Using PET-OMat-S in UPET, we looked for the strain along [001] under uniaxial stress at which the volume per atom of ZnTe (zinc blende) comes to 29.75 Å³, allowing a deviation of 0.01 Å³. The available runs are restricted to -1.2, 0, +1.2 and +2.4 %, and intermediate settings were not computed.

At 0 %, the starting point, the result is 29.54 Å³. So far the result is too low. Because stretching a crystal usually gives it more volume, the search continued with +1.2 % and obtained 29.64 Å³. The last two runs, joined by a straight line, suggest roughly +2.5 %, and the nearest setting we could use, +2.4 %, yields 29.75 Å³. The target, 29.75 Å³, is thus reached within the tolerance after three runs, and the search ends.